The question is which share of Zn replaced by Cd brings the volume per atom of ZnS (zinc blende) to 19.42 Å³, within 0.30 Å³. Calculations with PBEsol in the unnamed code answer it. The available settings are limited to 0, 25, 50, 75 and 100 %.

First run, at 25 %: 20.49 Å³. Too high. With one run the direction is unknown, so a second run is made at 50 %: 21.81 Å³. By a linear estimate the target lies at about 5 %. The next run is at the nearest available setting, 0 %: 19.21 Å³. The target was 19.42 Å³. This result is within tolerance, and the search stops here.